### Which share of In replaced by Zn gives MgIn (Amm2) the lattice parameter c we want?

At which share of In replaced by Zn does the lattice parameter c of MgIn (Amm2) reach 5.34 Å, to within 0.03 Å? Calculations with r2SCAN in the unnamed plane-wave code can answer that. Runs are possible at 0, 33.3, 50, 83.3 and 100 %, and at no other settings.

To begin with, a calculation at 0 % yields 5.89 Å. With the first run at a limit of the range and its value too high, the remaining candidates all lie on one side. Trying 50 % next gives 5.55 Å. A linear estimate puts the target at about 81 %. With 83.3 % as the closest available setting, the calculation returns 5.45 Å. The last step went the right way but not far enough, so the next run goes further, to 100 %. It gives 5.33 Å. With that, the target of 5.34 Å is met within the tolerance after four runs. Interpolated between the calculated points, the setting for exactly 5.34 Å comes to about 98.6 %.